We search for the strain along [0001] under uniaxial stress at which the uniaxial stress of SiGe3 (P-6m2) equals 2.8 GPa within 0.3 GPa, using PET-OMAD-S in UPET 0.3.1. Runs can only be done at -2, -1, +1 and +2 %. Nothing in between is available.

A first run at -1 % gives a value of -1.3 GPa. So far the result is too low. It is known that more stretching needs more tensile stress. This points to +1 % as the next setting, and it gives 1.3 GPa.

Joining the last two results by a straight line gives about +2.2 % for the target. At +2 %, the nearest setting, the result is 2.6 GPa. The target of 2.8 GPa is met within the tolerance, and the search finishes after three runs.